## Finding the share of Hf replaced by Ti that gives Hf4ZnAu (C2/m) its wanted lattice parameter c

Which share of Hf replaced by Ti gives Hf4ZnAu (C2/m) a lattice parameter c of 6.276 Å, within 0.030 Å, is the question here, and calculations with PET-OMat-S in UPET 0.3.1 settle it. Only the settings 0, 25, 50, 75 and 100 % enter the calculations, so the answer must come from among them.

The first run, at 0 %, gives 6.489 Å. With the first run at the edge of the range and its value too high, every remaining candidate lies on one side. The search turns to 50 % and obtains 6.276 Å. With this result inside the tolerance, the search concludes.